**Matching a target ionisation energy within a set of films with (010) faces that contain phosphorus**

Suppose we need a crystal with an ionisation energy of 6.117 eV, within 0.050 eV, and we have 14 films with (010) faces that contain phosphorus to choose from. The ionisation energy is calculated with HSE06 in VASP, one candidate at a time. It is important to know that the atomic positions and cell shapes came from an earlier relaxation with PBEsol.

The band gap of each candidate is already known from earlier calculations, and the table below lists it.

| candidate | crystal structure | film | band gap (eV) |
|---|---|---|---|
| AlGa2In2P5(010) | Imm2 | 6.0 Å | 0.830 |
| Al6As5P(010) | Cm | 6.0 Å | 0.946 |
| Al4AsP3(010) | Cm | 7.8 Å | 2.021 |
| Ga2InSb2P(010) | Imm2 | 4.3 Å | 0.919 |
| Al4SbAs2P(010) | Cm | 4.1 Å | 2.523 |
| AlIn2Sb2P(010) | Imm2 | 8.8 Å | 1.070 |
| Al2In2PN3(010) | Cm | 5.3 Å | 1.860 |
| In3SbP2(010) | Imm2 | 12.9 Å | 1.147 |
| Si2P2S(010) | Cmc2_1 | 12.5 Å | 1.940 |
| Al2InP3(010) | Imm2 | 5.9 Å | 0.981 |
| AlGa2AsP2(010) | Cm | 7.8 Å | 1.907 |
| Al2BAs2P(010) | – | 11 Å, P at the surface | 1.294 |
| Ga3SbAsP(010) | Imm2 | 4.1 Å | 1.640 |
| Al5InP6(010) | Cm | 17.6 Å | 1.822 |

To choose among the candidates, we rely on earlier results for films with (010) faces that contain phosphorus. In those, a larger band gap has mostly been accompanied by a higher ionisation energy.

We begin with Ga3SbAsP(010), whose ionisation energy comes out as 5.151 eV.

Since the result is too low, the next candidate should have a larger band gap. Al4AsP3(010), at 2.021 eV, gives 6.150 eV.

This crystal therefore meets the target of 6.117 eV within the tolerance, and the search stops after two runs.